### Finding the thickness of a film with (110) faces that gives GaAs (zinc blende) a chosen minimum direct gap

At which thickness of a film with (110) faces does the minimum direct gap of GaAs (zinc blende) come to 0.826 eV, within 0.050 eV? We determine this with vdW-DF-C09 in SIESTA. Calculations are possible at 4, 8, 12.1 and 16.1 Å and at no intermediate or further settings.

Our first run uses 8 Å and returns 1.249 eV.

To find the direction from a value that is too high, we add a run at 4 Å, which yields 1.848 eV.

The direction is wrong. At 16.1 Å, on the opposite side, the result is 0.815 eV.

With this value inside the tolerance, no further run is needed.

The runs described so far appear in the following table in the order of their completion.

```
thickness (Å)  minimum direct gap (eV)
8                                1.249
4                                1.848
16.1                             0.815
```